The search determines the biaxial strain in the (001) plane at which the strain normal to the plane of Al5Ru3Mo3 (Cm) reaches 2.457 % to within 0.300 %, using LDA calculations in SIESTA. The runs are restricted to -2.4, -1.2, +1.2 and +2.4 %.

The first run, at +1.2 %, gives -1.278 %.

The value so far is too low. Since a crystal that is stretched in a plane usually gets thinner across it, the next run uses -2.4 %, which gives 2.580 %.

As this lies within the tolerance, no further runs are needed. The search took two runs.